Target for this search: a band gap of 2.42 eV, within 0.10 eV, among 9 crystals that contain hafnium. The candidates are calculated one by one with PBEsol in GPAW.

For each candidate, the mean nearest-neighbour distance is available from earlier work and is summarised here.

```json
[
  {"candidate": "Ba2HfTiO6", "structure": "Fm-3m", "mean nearest-neighbour distance (Å)": 2.173},
  {"candidate": "ZrHfSiGe", "structure": "P2_1/m", "mean nearest-neighbour distance (Å)": 2.601},
  {"candidate": "HfTi2NiSi4", "structure": "P4/mmm", "mean nearest-neighbour distance (Å)": 2.692},
  {"candidate": "Hf2NiPtGe2", "structure": "R3m", "mean nearest-neighbour distance (Å)": 2.533},
  {"candidate": "HfTi2TaSi4", "structure": "Pmmm", "mean nearest-neighbour distance (Å)": 2.594},
  {"candidate": "HfSnSe4", "structure": "I-4", "mean nearest-neighbour distance (Å)": 2.523},
  {"candidate": "BaHfAs2O8", "structure": "P-3m1", "mean nearest-neighbour distance (Å)": 1.825},
  {"candidate": "HfTiGe2O8", "structure": "Pm", "mean nearest-neighbour distance (Å)": 1.825},
  {"candidate": "HfMoCN", "structure": "R3m", "mean nearest-neighbour distance (Å)": 2.186}
]
```

Previous results for crystals that contain hafnium point to an opposing tendency, namely that a larger mean nearest-neighbour distance mostly accompanies a smaller band gap. This informs the choice. For HfTi2TaSi4, the first candidate, the calculation gave 0.00 eV. As the value is too low, the search moved to a smaller mean nearest-neighbour distance, choosing HfMoCN (2.186 Å). The calculation gave 0.00 eV. Too low. Following the rule of thumb, BaHfAs2O8 was chosen next for its smaller mean nearest-neighbour distance of 1.825 Å, and it gave 3.66 eV. As the value is too high, the search moved to a larger mean nearest-neighbour distance, choosing Ba2HfTiO6 (2.173 Å). The calculation gave 2.42 eV. This identifies the crystal in question, and no further candidates were examined.